### Finding the thickness of a film with (11-20) faces that brings Al2InN3 (P3m1) to a chosen electron affinity

We look for the thickness of a film with (11-20) faces that brings the electron affinity of Al2InN3 (P3m1) to 4.10 eV, within 0.01 eV, using PBE calculations in SIESTA. We can compute the crystal only at 4.9, 6.5, 8.1 and 9.8 Å.

At 9.8 Å, the calculation returns 3.92 eV.

No setting lies past the first one, and that first run gives a value that is too low. The search therefore turns to the remaining side and tries 6.5 Å, which produces 3.96 eV.

The last step went the right way but not far enough, so we move on to 4.9 Å. It gives 4.09 eV.

That meets the target of 4.10 eV within the tolerance, so no further runs are needed.